For CoPdSi2 (P2_1), a uniaxial stress of −1.755 GPa is targeted, with a tolerance of 0.400 GPa. The strain along [010] under uniaxial stress is varied, and each setting is calculated with PET-OMat-S in UPET. Only the settings -3, -1.5, +1.5 and +3 % are accessible in the calculations.

At +3 %, the result is 2.954 GPa. The value obtained so far was too high. It is known that more stretching needs more tensile stress. The next run therefore used +1.5 %, on the side this points to. It gave 1.713 GPa. Following a straight line through the two latest results, the target should lie near −2.7 %. The run is made at −3 % and yields −4.456 GPa. Drawing a straight line through the last two points places the target near −1.0 %. At −1.5 %, the nearest setting, the result is −1.976 GPa. The target was −1.755 GPa, and this result lies within the tolerance. The search therefore ends.